Search over pressure for a given volume per atom of Sc5In2N7 (I4/mmm)

Which pressure brings the volume per atom of Sc5In2N7 (I4/mmm) to 11.388 Å³, within 0.030 Å³? Calculations with PBEsol, done in VASP 6.6.1, settle this. Calculations can be done at 0, 3, 6 and 9 GPa and at no other setting.

Start at 0 GPa. The run gives 11.621 Å³. Result so far: too high. From physics, pressure lowers the volume per atom. The search therefore continues with 6 GPa, which gives 11.301 Å³. A straight line through the last two runs reaches the target at about 4.4 GPa. The nearest available setting is 3 GPa. It gives 11.456 Å³. The target 11.388 Å³ falls between two neighbouring settings, 3 GPa and 6 GPa. Neither result is within the tolerance. The search stops here. The nearest result comes from 3 GPa and is 11.456 Å³. Interpolating linearly, the target would be reached at about 4.3 GPa.